Exercise: screening films that contain iron by net spin moment per atom

Problem: among 13 films that contain iron, find one with a net spin moment per atom within 0.070 μB of 0.640 μB. Method: LDA, in CP2K 2026.2, calculating one candidate after another. The crystal structures used here had been relaxed beforehand with PBEsol.

From earlier calculations we already know the density of states near the Fermi level of every candidate. These values are collected in the following table.

```
candidate      crystal structure                    film  DOS within 0.2 eV of the Fermi level (states/eV per atom)
FeNi3(111)            Cu3Au type                   4.0 Å                                                       1.22
MnFeCoNi(110)               Pmm2                   4.0 Å                                                       1.01
Fe3Ge(111)            Cu3Au type                   4.1 Å                                                       1.15
AlFe2B2(100)                Cmmm                   5.8 Å                                                       0.82
FeNi3B2(110)                Fmm2                   3.6 Å                                                       0.86
NaFe2Sb2(100)             I4/mmm                   3.5 Å                                                       0.56
FeCo2(001)                I4/mmm                   5.3 Å                                                       1.28
MnFeGe2(100)                P2_1                   4.6 Å                                                       0.72
Zn2FeO3(110)                   –  9 Å, Fe at the surface                                                       0.43
Fe3Co(010)                  Immm                   4.0 Å                                                       0.97
Fe3Ni(111)            Cu3Au type                   6.0 Å                                                       1.19
FeNiB(110)                  Fmmm                   5.3 Å                                                       0.72
FeGe(001)                  P2_13                   4.6 Å                                                       0.86
```

Among films that contain iron, a higher density of states near the Fermi level mostly goes with a larger net spin moment per atom, according to earlier results. This helps us choose the next candidate.

We start with FeGe(001). The calculation gives 1.042 μB. This is too high, so we turn to a crystal with a lower density of states near the Fermi level: MnFeGe2(100), with 0.72 states/eV per atom. It gives 1.219 μB. The value for MnFeGe2(100) is further from the target than before. This shows that the density of states near the Fermi level alone does not fix the result, and the search continues. Since the value is too high, we look for a lower density of states near the Fermi level. NaFe2Sb2(100), at 0.56 states/eV per atom, gives 1.023 μB. Too high. We therefore choose Zn2FeO3(110), whose density of states near the Fermi level is lower (0.43 states/eV per atom), and find 0.672 μB. This is the crystal we were looking for, so the search ends after four runs.